At what share of Cd replaced by Mg does ZnCd4Se2S3 (Imm2) reach a lattice parameter a of 7.019 Å, within 0.009 Å? I worked it out with PBEsol calculations in VASP. Keep in mind that I can only compute at 0, 37.5, 50, 87.5 and 100 %.

At 0 % the first calculation gives 7.119 Å. With the first run placed at one end of the range of settings and its result too high, all remaining candidates lie on a single side. Among them, 37.5 % comes next, and it gives 7.054 Å. Fitting a straight line to the last two points puts the target near 58 %, so I ran the closest available setting, 50 %, and got 7.018 Å. That meets the target within the tolerance, after three runs.